# Finding the pressure that gives ZrNbPb2O6 (P4/mmm) a desired mean nearest-neighbour distance

At which pressure does the mean nearest-neighbour distance of ZrNbPb2O6 (P4/mmm) come to 2.1880 Å, within a tolerance of 0.0020 Å? To answer this, a series of r2SCAN calculations was run in VASP. Calculations are available only at 0, 4, 8 and 12 GPa, so the answer can be given only in terms of these settings.

A first calculation at 0 GPa gives a value of 2.2023 Å. The present value is too high. Given that pressure usually brings the atoms closer together, the appropriate step is towards 4 GPa, and the run at that setting returned 2.1876 Å.

This falls within the tolerance around the target of 2.1880 Å, so the search closes after two runs. Interpolation between the calculated points places the setting for exactly 2.1880 Å at about 3.89 GPa.